At which pressure does the lattice parameter c of Ti2PdPtSi4 (Pm) come to 6.413 Å, within a tolerance of 0.010 Å? Calculations with r2SCAN, carried out in VASP 6.6.1, are used to answer this. Runs were possible at 0, 2.5, 5, 7.5 and 10 GPa only, and the discussion below is confined to these settings.

Beginning at 7.5 GPa, the first run returns 6.461 Å. At 10 GPa, the calculation gives 6.417 Å. This setting was selected because the preceding value was too high and because pressure usually shortens the lattice parameters. This is sufficiently close to the target value of 6.413 Å, and the search ends here.